### A target Fermi velocity among crystals of space group Pmm2

Among 10 crystals of space group Pmm2, the aim is to find one with a Fermi velocity of 5.73 ×10⁵ m/s, within 0.10 ×10⁵ m/s, calculating one candidate at a time with SCAN in VASP 6.6.1.

From earlier calculations, the volume per atom is available for every candidate. These values appear in the table that follows.

```
candidate  volume per atom (Å³)
HfMoSi2                   15.79
W2SiC                     12.92
ZrMoSi2                   16.32
Ta2SiC                    14.22
VWN2                       9.32
HgSnTeSe                  28.50
TiVN2                      9.11
TaNbC2                    11.44
AlGaSbN                   18.29
TiMoSi2                   14.41
```

Within crystals of space group Pmm2, earlier results show that the Fermi velocity is mostly higher where the volume per atom is larger. This tendency guides the selection. Starting with VWN2, the calculation gives 4.07 ×10⁵ m/s. With the value too low, TiMoSi2 follows, having a larger volume per atom of 14.41 Å³. It gives 5.72 ×10⁵ m/s. Here the tolerance is met, and this crystal is the one that was looked for.